Using rev-vdW-DF2 calculations in Quantum ESPRESSO, one crystal at a time, we look among 9 crystals of space group R-3m for a mean nearest-neighbour distance of 3.1124 Å, within 0.0300 Å.

Before any calculation, the mean atomic mass of all candidates is known. It is listed below.

```
candidate  mean atomic mass (u)
SrMgI4                      103
Bi2S3                       103
AlSiS                        29
Sc2Te2Se                     85
TiS2                         37
PbBi2Te4                    162
Ga2Te2Se                     95
La2Te2S                     113
CdCl2                        61
```

Earlier results give a useful hint here. For crystals of space group R-3m, a higher mean atomic mass mostly goes together with a larger mean nearest-neighbour distance, so we can use the mean atomic mass of each candidate to guide the choice.

1. Beginning with TiS2, we find 2.4200 Å.
2. This is too low, so we turn to a crystal with a higher mean atomic mass: La2Te2S, whose mean atomic mass is 113 u. It gives 3.0991 Å.

This crystal is therefore the one we were looking for.